## The volume per atom of VMn2BiO7 (Cm) as a function of biaxial strain in the (001) plane

Using PBE in VASP, we search for the biaxial strain in the (001) plane that gives VMn2BiO7 (Cm) a volume per atom of 12.922 Å³, within a tolerance of 0.030 Å³. Only the settings -2, -1, 0, +1 and +2 % can actually be computed here.

A first run at -1 % comes out at 12.421 Å³. So far the result is too low. We know that stretching a crystal usually gives it more volume. That points us to 0 %, and this run gives 12.582 Å³. Drawing a straight line through the last two results, we expect the target at about +2.1 %. At +2 %, the nearest setting we can use, the result is 12.911 Å³. That meets the target, so we stop after three runs.